Aim: find the number of layers at which ZrSe2 (CdI2 type) has an electron affinity of 5.535 eV, within 0.008 eV. Method: LDA, run in VASP 6.6.1. Runs are possible only at 1, 2, 3 and 4 layers.

The search begins at 4 layers, which gives 5.555 eV.

3 layers comes next and gives 5.530 eV. The opening run, made at the end of the range, came out too high, which left only one direction to search. That is within the tolerance, so the search ends here.